# The biaxial strain in the (0001) plane at which AuPt (R-3m) reaches a desired density

We look for the biaxial strain in the (0001) plane that brings the density of AuPt (R-3m) to 20.362 g/cm³, within 0.020 g/cm³, using PET-OMAD-S calculations in UPET. We can compute the crystal only at -1.6, -0.8, 0, +0.8 and +1.6 %.

The search opens at 0 % with a result of 20.454 g/cm³.

The value so far is too high. Since stretching a crystal usually lowers its density, the next run moves to +1.6 %, which gives 20.253 g/cm³.

Fitting a straight line to the last two runs, we expect the target at about +0.73 %. The run at +0.8 %, the nearest setting, returns 20.349 g/cm³.

This one is within the tolerance, and the search finishes.